**Target minimum direct gap of PbS (P6_3mc) and the biaxial strain in the (0001) plane that yields it**

Calculations with HSE06 in PySCF 2.15.1 determine at which biaxial strain in the (0001) plane the minimum direct gap of PbS (P6_3mc) comes to 0.91 eV within 0.02 eV. A preceding relaxation with r2SCAN+rVV10 provides the crystal structures used here. The available settings are limited to -2, -1, 0, +1 and +2 %.

The search begins at 0 %, which gives 0.78 eV. The result lies below the target, so we probe +2 % to see which way the value moves. This run gives 0.70 eV. The change goes the wrong way, so the next run uses −1 %, on the other side, and gives 0.86 eV. A linear estimate from the last two runs places the target near −1.9 %. We run the closest available setting, −2 %, and obtain 0.98 eV. The target of 0.91 eV falls between the results of the adjacent settings −2 % and −1 %. Both miss the tolerance, so the search finds no suitable setting. The best of the two is −1 %, which gives 0.86 eV, and a straight line between the results meets the target at about −1.4 %.

We summarize all of these runs in the table below, listed in the order in which they ran.

```
strain (%)  minimum direct gap (eV)
0                              0.78
2                              0.70
−1                             0.86
−2                             0.98
```